The question is which of 11 crystals that contain hafnium has a mean nearest-neighbour distance of 2.18 Å to within 0.02 Å. The mean nearest-neighbour distance is obtained candidate by candidate from LDA calculations in SIESTA 5.4.2. What we know beforehand is the mean atomic mass of every candidate, listed here:

```
candidate  structure  mean atomic mass (u)
HfF2          I4/mmm                 72.16
SrHfO3        I4/mcm                 62.82
Hf2SiGeO8        P-1                 48.81
MgHfO3           R-3                 50.16
Hf2Ti2VN5        R3m                 57.37
MgHfF6           R-3                 39.60
HfTiO4         F-43m                 48.39
Hf2Au         I4/mmm                184.65
Hf2NbW2N5         Cm                 88.76
HfTiS4         P-3m1                 59.10
HfSiC2        P6_3mc                 57.65
```

For crystals that contain hafnium, earlier results indicate that the mean atomic mass and the mean nearest-neighbour distance mostly rise together, with a higher mean atomic mass going with a larger mean nearest-neighbour distance. We let this guide the search.

Beginning with MgHfO3, we find a mean nearest-neighbour distance of 2.02 Å.

Since the result is below the target, we turn to a crystal with a higher mean atomic mass, namely HfF2 (72.16 u). It gives 2.26 Å.

A straight line through the last two results puts the target at a mean atomic mass of about 64.83 u. Of the candidates left, SrHfO3 comes nearest with 62.82 u, and it gives 2.15 Å.

After three runs, the search stops without finding the crystal it was meant to find. The rule behind the search and the values obtained so far place the wanted mean atomic mass between 62.82 u and 72.16 u, but no remaining candidate has a mean atomic mass in that range. Of the crystals computed, SrHfO3 came closest, with 2.15 Å.